Which of 12 crystals that contain caesium has a minimum direct gap of 3.88 eV, within 0.20 eV? The minimum direct gap is calculated with PBE0@PBE in GPAW, one candidate at a time. All calculations use crystal structures relaxed previously with PBEsol. The table lists the known mean atomic mass of every candidate.

```
candidate         structure  mean atomic mass (u)
Cs2PtCl6              Fm-3m                    75
CsI               CsCl type                   130
Cs2AgSbF6             Fm-3m                    61
CsCdCl3    cubic perovskite                    70
CsClO3                 Pnma                    43
CsAu              CsCl type                   165
CsKCl2                 R-3m                    61
CsSbF6                  R-3                    46
CsRbSnCl6             F-43m                    61
Cs2Te3               Cmc2_1                   130
CsLiO                  Cmcm                    52
Cs6ZnSnS6                Cm                    84
```

For crystals that contain caesium, earlier results link the mean atomic mass to the minimum direct gap: where the mean atomic mass is higher, the minimum direct gap is mostly smaller. The choice of candidates follows this.

CsRbSnCl6 comes first and gives a minimum direct gap of 4.67 eV. This is too high, so a crystal with a higher mean atomic mass is next: Cs2PtCl6, at 75 u. It gives 4.16 eV. Linear estimation places the target at a mean atomic mass near 83 u. Among the candidates left, Cs6ZnSnS6 lies nearest, at 84 u, and its result is 3.81 eV. This crystal meets the target of 3.88 eV, so the search stops here.